The density across crystals of three elements and the choice of a candidate

The aim of this numerical experiment is to find, among 13 crystals of three elements, one whose density is 5.3 g/cm³ within 0.3 g/cm³. The density is calculated with PBE in CP2K 2026.2, one candidate at a time. The following table lists the mean atomic mass of each candidate, which is already known.

\begin{tabular}{lrr}
\hline
candidate & structure & mean atomic mass (u) \\
\hline
GaInAs2 & R3m & 83.6 \\
Ca3P2O8 & R-3m & 23.9 \\
La2V2O9 & C2/m & 40.3 \\
TiFeTe & half-Heusler & 77.1 \\
Sc2AlN3 & R3 & 26.5 \\
YGaN2 & P-4m2 & 46.7 \\
CoPt3Ge4 & Pm & 116.8 \\
Hf2NiCu & Amm2 & 119.8 \\
Ca2IN & R-3m & 55.3 \\
ZrCo2Si2 & I4/mmm & 53.1 \\
Li4NCl & R-3m & 12.9 \\
HfSnO4 & P2\_1/c & 60.2 \\
Nb5Cu4Si4 & I4/m & 63.9 \\
\hline
\end{tabular}

Earlier results for crystals of three elements show that those with a higher mean atomic mass mostly also have a higher density, and this guides the choice of the next candidate. The calculation for ZrCo2Si2, the first candidate, yields 6.5 g/cm³. The result is above the target, so we continue with La2V2O9, a candidate with a lower mean atomic mass (40.3 u), and obtain 4.9 g/cm³. The straight line through the last two results hits the target near 43.5 u in mean atomic mass. Of the crystals left, YGaN2 is nearest, with 46.7 u. It comes out at 5.2 g/cm³. This crystal thus meets the target within the tolerance, which concludes the search after three runs.